Sought: the pressure at which SnGeSiC (Cm) has a density of 6.58 g/cm³, within 0.07 g/cm³. Calculated with PET-MAD-S 1.6 in UPET. The settings open to calculation are 0, 5, 10 and 20 GPa, and no others.

At 0 GPa the result is 5.26 g/cm³.

So far the result is too low, and because pressure raises the density, the search moves to 10 GPa: 5.93 g/cm³.

Taking the last two runs as a straight line, the target falls at about 19.7 GPa. The closest setting available, 20 GPa, yields 6.60 g/cm³.

That is close enough to the target, so the search stops here.